At which biaxial strain in the (001) plane does the band gap of SnC (zinc blende) come to 0.83 eV, within 0.01 eV? This was answered with PBEsol calculations in GPAW. Runs were possible only at -1.5, 0, +1.5 and +3 %.

A first calculation at 0 % returned 0.80 eV. Since the result was too low and the direction was not yet known, a run at −1.5 % was added. It returned 0.83 eV. As this lay within the tolerance, the search stopped here, having used two runs.